Target ionisation energy: a search over films that contain nitrogen

Target: an ionisation energy of 5.323 eV, within 0.080 eV. Candidates: 8 films that contain nitrogen. Each is calculated with rev-vdW-DF2 in CP2K, one at a time. Before these calculations, all structures had been relaxed with PBE.

For each candidate, the band gap from earlier calculations is shown in the table.

| candidate | crystal structure | film | band gap (eV) |
|---|---|---|---|
| ScAl2InN4(11-20) | R-3m | 6.2 Å | 0.2 |
| Ga2InN3(010) | Imm2 | 5.0 Å | 1.0 |
| ScN(001) | rock salt | 4.5 Å | 0.5 |
| AlBN2(11-20) | R3m | 5.7 Å | 2.4 |
| AlBPN(11-20) | P3m1 | 9.5 Å | 1.7 |
| Sc4InN5(010) | Immm | 9.1 Å | 0.7 |
| YSc4N5(100) | C2/m | 9.4 Å | 0.6 |
| Si3N4(0001) | P6_3/m | 7.3 Å | 1.9 |

In earlier results for films that contain nitrogen, band gap and ionisation energy mostly rise together. We pick candidates with this in mind.

A first calculation on ScN(001) gives 3.651 eV. To bring the value up, a crystal with a larger band gap is chosen. This is Si3N4(0001) (1.9 eV), which gives 6.019 eV. A straight line through the last two results puts the target at a band gap of about 1.5 eV. Of those left, AlBPN(11-20) is nearest, with 1.7 eV. It gives 5.325 eV. This meets the target of 5.323 eV. The search ends here.